Looking through crystals that contain carbon for a given formation energy

Which of these 11 crystals that contain carbon has a formation energy of −1.615 eV/atom, within 0.070 eV/atom? I answered this with PBEsol calculations in VASP, one candidate after another.

For reference, here is the volume per atom of every candidate from earlier calculations.

```
candidate           volume per atom (Å³)
Mn6GeSnC2 (P4/mmm)                  10.9
TaNb2WC2 (P3m1)                     13.4
Nb2MoCN2 (P-6m2)                    10.6
LaAl3C3 (P6_3/mmc)                  13.3
GeSnPb7C7 (P3m1)                    19.5
Hf2TiC3 (Immm)                      11.5
Zr4Hf2CS5 (P3m1)                    16.4
Si7C (R3)                           15.6
ZrHfNb4C2N4 (C2/m)                  11.1
Ta4GeSnC4 (Imm2)                    16.0
HfTi2CN2 (C2/m)                     10.3
```

In earlier results for crystals that contain carbon, the volume per atom and the formation energy mostly rise together, with a larger volume per atom usually meaning a higher formation energy. This guides my choice.

The first run, on ZrHfNb4C2N4, gives −1.256 eV/atom.

To bring the value down I go to a smaller volume per atom: HfTi2CN2 at 10.3 Å³ gives −1.636 eV/atom.

That matches the target of −1.615 eV/atom, so the search ends here after two runs.